Solution: tuning the density of HfSi2SnO8 (I-4m2) through the biaxial strain in the (001) plane

Here I determine the biaxial strain in the (001) plane at which HfSi2SnO8 (I-4m2) reaches a density of 6.30 g/cm³, within 0.01 g/cm³, by calculation with PBEsol in VASP 6.6.1. For the calculations, I am limited to -1.5, -1, -0.5 and 0 %.

The first run, at 0 %, gives 6.21 g/cm³. So far the value is too low. From physics, stretching a crystal usually lowers its density. I therefore continue with -0.5 %, and the result is 6.25 g/cm³. The straight line through the last two runs crosses the target at about -1.12 %. I therefore calculate at -1 %, the nearest setting, which yields 6.30 g/cm³. This is within the tolerance, so the search ends here after three runs.

For reference, here are all the runs described above, in the order they were carried out.

```
strain (%),density (g/cm³)
0,6.21
-0.5,6.25
-1,6.30
```